# Which strain along [001] under uniaxial stress gives ScAuSn (half-Heusler) the right density

The question here is at which strain along [001] under uniaxial stress the density of ScAuSn (half-Heusler) reaches 8.67 g/cm³, within 0.01 g/cm³. We'll answer it with PBE calculations in the unnamed code. Keep in mind that the choices are -1.5, 0, +1.5 and +3 %. We can't do a run at any other setting.

We start at +1.5 % and get 8.63 g/cm³.

So far the result is too low. The physics helps here: stretching a crystal usually lowers its density. Following that, we pick 0 %, which comes out at 8.67 g/cm³.

That's within the tolerance of the target, so we can stop here.